## Tuning the band gap of TaNbO5 (P2/m) by biaxial strain in the (100) plane

Using PBEsol in VASP, we looked for the biaxial strain in the (100) plane at which the band gap of TaNbO5 (P2/m) comes to 2.66 eV, allowing a deviation of 0.01 eV. Calculations are available only at -1.5, -1, -0.5 and 0 %, so the answer is limited to these settings.

A first calculation at -0.5 % yields 2.70 eV. As the result is too high and the direction is not yet known, a second run at 0 % followed, giving 2.66 eV. With this the target of 2.66 eV is met within the tolerance, and the search is complete.